# Which of the point defects in crystals that contain germanium reaches the target maximum gap near the Fermi level

The study searches 15 point defects in crystals that contain germanium for one with a maximum gap near the Fermi level of 2.15 eV, within 0.07 eV. We compute the maximum gap near the Fermi level for one candidate after another, using r2SCAN in GPAW. From earlier calculations, the distance to the site's neighbours of each candidate is known:

```
candidate,crystal structure,defect,mean distance to neighbours (Å)
AlGeP,P3m1,"Pb-doped, cell of 24 atoms",2.604
Si5Ge,Cm,16.7% Sb,2.579
HfGe3O8,Cmmm,12.5% N,1.971
SiGe5N8,Pm,"Bi-doped, cell of 28 atoms",2.128
SiGeSnN4,Imma,"Sb-doped, cell of 28 atoms",2.085
GeN2,Pa-3,"As-doped, cell of 24 atoms",2.088
Ge2TeSe,Cm,12.5% As,2.831
SiGe5,C2/m,"Al-doped, cell of 24 atoms",2.454
Si2Ge,P3m1,"Al-doped, cell of 24 atoms",2.438
MgZnGeO4,Imma,"Au-doped, cell of 28 atoms",2.277
Si2Ge3,Cm,25% B,2.124
Si3Ge2,Cm,"Sb-doped, cell of 30 atoms",2.596
Si7Ge,Pm,"P-doped, cell of 32 atoms",2.345
Si4Ge,Cm,"Mg-doped, cell of 30 atoms",2.573
SiGe,I-4m2,6.67% As,2.463
```

Earlier work on point defects in crystals that contain germanium shows the maximum gap near the Fermi level mostly falling as the distance to the site's neighbours rises, so candidates with a larger distance to the site's neighbours are expected to have a smaller maximum gap near the Fermi level.

1. For As-doped GeN2, the first candidate, we obtain a maximum gap near the Fermi level of 0.88 eV.
2. Since the value lies below the target, we choose a smaller distance to the site's neighbours and calculate HfGe3O8 with 12.5% N (1.971 Å), which gives 2.20 eV.

This crystal is the one the search looks for, so it ends here.